Using Quantum ESPRESSO 7.5 with PBEsol, we search for the pressure at which the electronic permittivity of SiC (wurtzite) comes to 7.08 within 0.01. We can run calculations at 0, 5, 10 and 15 GPa, and at no other settings.

The first run, at 0 GPa, gives 7.13. With the first run already at an end of the range and its value too high, there was just one direction left to go. Moving that way to 10 GPa gave 7.03. A linear estimate through the two most recent results points to about 5.0 GPa. At 5 GPa, the nearest setting available, we get 7.07. With the result inside the tolerance around the target of 7.08, the search is complete.